The aim is to find, among 12 crystals of 5 elements, a crystal whose band gap is within 0.200 eV of 1.249 eV. Each candidate is calculated in turn with PBE in Quantum ESPRESSO.

The mean nearest-neighbour distance of each candidate, known from earlier calculations, is listed below.

```
candidate	mean nearest-neighbour distance (Å)
Lu2TaNbSi4O16 (P-4m2)	1.720
NaLiMgC2O6 (R3)	1.517
K2ZrAlBO6 (R3m)	1.828
BaSrZrTiO6 (Pmmm)	2.183
BaSrCrBiSe6 (F-43m)	2.749
CsKAgSbCl6 (F-43m)	2.902
Sr4Fe2NiPtO12 (I4/mmm)	2.075
YScAlGaN4 (Cm)	2.029
HfTiAlCuO6 (R3)	1.934
BaSrCoNiO5 (Pmmm)	2.064
CsKGeH6O6 (R3)	1.286
BaYCuAgO5 (P4mm)	2.163
```

Earlier results for crystals of 5 elements show that those with a larger mean nearest-neighbour distance mostly have a smaller band gap, which guides the choice. For the first candidate, BaSrCoNiO5, the band gap is 0.000 eV. The value falls short of the target, so Lu2TaNbSi4O16, with a smaller mean nearest-neighbour distance of 1.720 Å, comes next and gives 2.748 eV. A linear estimate from the last two results places the target at a mean nearest-neighbour distance of about 1.908 Å. The closest remaining candidate is HfTiAlCuO6, at 1.934 Å, which gives 1.076 eV. This is the crystal sought, and the search ends.